# Selecting a crystal from crystals of space group R3m by its mean nearest-neighbour distance

The task is to find, among 14 crystals of space group R3m, a crystal with a mean nearest-neighbour distance of 2.4461 Å to within 0.0300 Å. Each candidate is calculated in turn with WC in SIESTA. The following table collects the mean atomic mass, which is known in advance for all candidates.

| candidate | mean atomic mass (u) |
|---|---|
| ZnS | 49 |
| AgInTe2 | 119 |
| SiGe9 | 68 |
| B5Sb2P3 | 39 |
| ZrSiGeC | 51 |
| BSbAsP | 60 |
| Si2GeC | 35 |
| InAlSb2 | 96 |
| Zr2Nb2MoN5 | 53 |
| Si4Ge2SnC3 | 41 |
| MgZnO2 | 30 |
| NaSbSeO | 60 |
| Al7Sb2As2P3 | 48 |
| GaInAs2 | 84 |

The choice of candidates was guided by earlier results for crystals of space group R3m, in which a higher mean atomic mass mostly came with a larger mean nearest-neighbour distance.

For the first candidate, Zr2Nb2MoN5, the calculation gives 2.2099 Å. This is too low, so a crystal with a higher mean atomic mass comes next: GaInAs2, whose mean atomic mass is 84 u. It gives 2.5199 Å. A linear estimate from the last two results places the target near a mean atomic mass of 77 u, so we take SiGe9, the closest remaining candidate at 68 u, which yields 2.4591 Å. This crystal therefore meets the target of 2.4461 Å, which completes the search after three runs.